### Worked example: tuning the Poisson's ratio of BAsO4 (I-4) through the pressure

The task in this exercise is to find the pressure that brings the Poisson's ratio of BAsO4 (I-4) to 0.238, to within 0.006, using PBEsol as implemented in Quantum ESPRESSO. Calculations are available only at the following settings: 0, 3, 6 and 9 GPa.

We begin at 0 GPa and obtain 0.189. Since the opening run sat at an end of the available settings and fell short of the target, the search can move in one direction only. The next candidate is 3 GPa, which yields 0.227.

The direction was right, the distance too short. Going on to 6 GPa yields 0.257. Since 3 GPa and 6 GPa are neighbours and their results straddle 0.238 without either falling within the tolerance, no available setting fits. The best we can do is 3 GPa, at 0.227. Drawing a straight line between the two results, the target is reached at about 4.1 GPa.